Determination of the strain along [0001] under uniaxial stress that yields a target volume per atom in Sc4AlGeC2 (P-6m2)

At which strain along [0001] under uniaxial stress does the volume per atom of Sc4AlGeC2 (P-6m2) attain 17.55 Å³, within a tolerance of 0.04 Å³? This question is addressed by PET-OMat-S calculations in UPET 0.3.1. The available runs are restricted to settings of -3, -1.5, 0, +1.5 and +3 %.

At +3 %, the first result is 17.74 Å³. The value obtained so far is too high. Since stretching a crystal usually gives it more volume, the next run used 0 %, which gave 17.34 Å³.

A linear estimate from the last two runs gives about +1.6 %. The nearest setting that can be used is +1.5 %, yielding 17.54 Å³. This value lies within the tolerance, and the search therefore ends after three runs.